# Search among crystals of four elements for a specified effective electron mass

The question addressed here is which of 11 crystals of four elements reaches an effective electron mass of 0.59 mₑ, with a tolerance of 0.02 mₑ. It is answered by calculating the effective electron mass with r2SCAN+rVV10 in VASP, candidate by candidate. Relaxation of the crystal structures had been carried out beforehand with LDA.

Previous calculations give the following values of the band gap for the candidates.

\begin{tabular}{lr}
\hline
candidate & band gap (eV) \\
\hline
Hf2SiSnO8 (I-4m2) & 4.265 \\
Ga2Cd3SnO8 (Cm) & 1.057 \\
NaLiTa2O6 (R3) & 5.078 \\
Sc2AlInN4 (Pmm2) & 1.624 \\
AlGa2InSb4 (Ima2) & 0.451 \\
YSc3InN5 (Cm) & 1.086 \\
NaLiTa2O6 (Cmmm) & 2.864 \\
RbNaPb2I6 (P4/mmm) & 1.363 \\
BaSrZr2O6 (P4/mmm) & 3.890 \\
ScAl2GaO6 (R3) & 5.443 \\
B3SbAsP (Imm2) & 0.607 \\
\hline
\end{tabular}

Earlier results for crystals of four elements show that those with a larger band gap mostly have a larger effective electron mass. This trend guides the choice of the next candidate.

Calculated first, B3SbAsP gives an effective electron mass of 0.33 mₑ. With the value too low, RbNaPb2I6 is chosen next for its larger band gap of 1.363 eV. The calculation returns 0.15 mₑ. For RbNaPb2I6 the value moved in the wrong direction. This indicates that the band gap does not fully determine the result, and the search goes on. With the value too low, NaLiTa2O6 (Cmmm) is chosen next for its larger band gap of 2.864 eV. The calculation returns 0.45 mₑ. The straight line defined by the last two results meets the target at a band gap of approximately 3.564 eV. The next calculation is therefore for BaSrZr2O6, whose band gap of 3.890 eV is the closest available, and it gives 0.49 mₑ. This lies below the target. With its larger band gap of 4.265 eV, Hf2SiSnO8 is calculated next and gives 0.58 mₑ. With this result inside the tolerance, the crystal sought has been found after five runs.